At which strain along [001] under uniaxial stress does SnSe (Cmcm) attain a volume per atom of 26.959 Å³, within 0.010 Å³? The question was addressed by a series of rev-vdW-DF2 calculations in VASP. Only the settings -0.8, 0, +0.8 and +1.6 % can be used for the runs.

An initial calculation at 0 % resulted in 26.780 Å³. As the result is too low and stretching a crystal usually gives it more volume, the search was moved accordingly. With +1.6 %, 26.956 Å³ was obtained. The target of 26.959 Å³ is thereby met within the tolerance, and the search was stopped.